Locating a target volume per atom among crystals that contain carbon

Which of the 12 crystals that contain carbon reaches a volume per atom of 7.360 Å³, within 0.400 Å³? To answer this, PBE+D3 calculations in SIESTA are run for one candidate at a time.

Each candidate's mean atomic mass, known beforehand, appears in the table below.

\begin{tabular}{lrr}
\hline
candidate & structure & mean atomic mass (u) \\
\hline
SiC & R3m & 20 \\
Li4CS6O & P31m & 21 \\
CO2 & P4\_12\_12 & 15 \\
CaCdC2O6 & R-3 & 27 \\
Mg4CBr4 & I4/mmm & 48 \\
LiBC & P6\_3/mmc & 10 \\
SnC & zinc blende & 65 \\
CaCO3 & R-3c & 20 \\
CuH4C5SN3 & P2\_1 & 14 \\
Na2CO3 & C2/m & 18 \\
SiCO4 & C222\_1 & 17 \\
SrMg2CO & P3m1 & 33 \\
\hline
\end{tabular}

For crystals that contain carbon, earlier results point to a link: a higher mean atomic mass usually comes with a larger volume per atom. The search uses this as a guide.

The search opens with CaCdC2O6, which gives 12.094 Å³. The value lies above the target, so the search turns to a lower mean atomic mass and takes LiBC, at 10 u. This gives 7.593 Å³. Thus the crystal being looked for is found after two runs.